The search looks for the pressure that brings the minimum optical phonon frequency of ZnSiN2 (R-3m) to 104.77 cm⁻¹ within 1.00 cm⁻¹, using PBEsol calculations in VASP. The available settings are 0, 2, 4, 6 and 8 GPa. Runs at other settings are not possible.

Starting at 2 GPa, the result is 100.03 cm⁻¹. The value is too low. With only one run the direction is unknown, so the next run probes 0 GPa and gives 94.48 cm⁻¹. From a straight line through the last two results, the target lies near 3.7 GPa. At 4 GPa, the closest available setting, the result is 105.31 cm⁻¹. The result lies within the tolerance of the target, and the search stops after three runs.